At which pressure does the lattice parameter c of YNi (Pnma) come to 5.22 Å, within 0.02 Å? The question is addressed by calculations with PBEsol, carried out in Quantum ESPRESSO 7.5. Runs can be carried out at 0, 2.5, 5 and 10 GPa, and at no other settings.

The first run, at 0 GPa, gives 5.40 Å. As the result is too high and pressure usually shortens the lattice parameters, the search moves to 2.5 GPa. That run gives 5.32 Å. Drawing a straight line through the two most recent results puts the target near 5.6 GPa. The closest setting that can be used, 5 GPa, yields 5.25 Å. Further along in the same direction, at 10 GPa, the calculation gives 5.17 Å, as the previous step was too short. The target 5.22 Å falls between the results for 5 GPa and 10 GPa, which are adjacent settings. Both miss the tolerance. Closest: 5 GPa, at 5.25 Å. A straight line between the two results crosses the target near 6.9 GPa.

The following table collects every run described in this article, arranged in the sequence in which it was performed.

<table>
<tr><th>pressure (GPa)</th><th>c (Å)</th></tr>
<tr><td>0</td><td>5.40</td></tr>
<tr><td>2.5</td><td>5.32</td></tr>
<tr><td>5</td><td>5.25</td></tr>
<tr><td>10</td><td>5.17</td></tr>
</table>